**Finding the strain along [11-20] under uniaxial stress that gives Al2AsP (R3m) its wanted transverse strain**

For Al2AsP (R3m), we search for the strain along [11-20] under uniaxial stress that brings the transverse strain to -0.198 %, within 0.040 %. Each run uses PBE+D4 in CP2K. The available runs use -1.5, -0.75, +0.75 and +1.5 %, and nothing lies in between.

Starting at -1.5 %, we find 0.372 %. The current result is too high. Since a crystal that is stretched in one direction usually shrinks across it, the next run moves to +0.75 %, which gives -0.190 %. With this value inside the tolerance, no further run is needed.